Which of 10 crystals that contain mercury has a formation energy of −0.65 eV/atom, within 0.03 eV/atom, is examined here with PBE in VASP, the formation energy being calculated for one candidate at a time.

The following table lists the candidates together with their mean nearest-neighbour distance, taken from earlier calculations.

| candidate | structure | mean nearest-neighbour distance (Å) |
|---|---|---|
| Zn2Hg2TeS3 | P3m1 | 2.497 |
| Zn3HgSe2S2 | Pmm2 | 2.429 |
| Li2Hg2Sn2Sb3As | Fmm2 | 2.781 |
| Zn5HgS6 | P3m1 | 2.371 |
| Mn2HgSi | P4/mmm | 2.558 |
| In2HgS4 | P-42m | 2.521 |
| HgPb2TeSe2 | Immm | 3.059 |
| ZrHfHg2Si2 | P-3m1 | 2.804 |
| Zn7HgSe7S | Pm | 2.466 |
| Zn2HgO3 | C2 | 2.052 |

For crystals that contain mercury, it is known from earlier results that the formation energy is mostly higher where the mean nearest-neighbour distance is larger. This relation served as a guide in the search.

The first candidate is Mn2HgSi, for which a formation energy of 0.06 eV/atom is obtained. The result lies above the target. Accordingly, Zn5HgS6, whose mean nearest-neighbour distance of 2.371 Å is smaller, is calculated next and gives −0.67 eV/atom. This crystal is therefore the one that was sought, and the search was concluded after two runs.